The aim was to find, among 9 crystals that contain oxygen, a crystal whose volume per atom equals 11.93 Å³ to within 0.30 Å³. Each candidate was calculated in turn using optB88-vdW+U in VASP 6.6.1. For each candidate the mean atomic mass is already available, and the values are listed below.

```
candidate         structure  mean atomic mass (u)
KSrNb2O6             P4/mmm                 40.85
TiNbO4                 Cmmm                 34.13
Ni3O4                 Fd-3m                 34.30
CdO             zinc blende                 64.20
In2O                  Pn-3m                 81.88
HgO             zinc blende                108.29
PbTiO3     cubic perovskite                 60.61
Mn3MoO6                 R-3                 35.68
Sr2ZrSnO6            P4/mmm                 48.12
```

In previous work on crystals that contain oxygen, crystals with a higher mean atomic mass were found for the most part to have a larger volume per atom. This observation informed the order in which candidates were examined. In2O was calculated first, with a volume per atom of 22.69 Å³. The result lies above the target. The next candidate, TiNbO4, has a lower mean atomic mass (34.13 u) and gave 11.38 Å³. Linear estimation from the two most recent results points to a mean atomic mass of about 36.45 u. Among the remaining crystals, Mn3MoO6, with 35.68 u, is closest and gave 12.11 Å³. As the value lies within the tolerance, this is the crystal sought, found after three runs.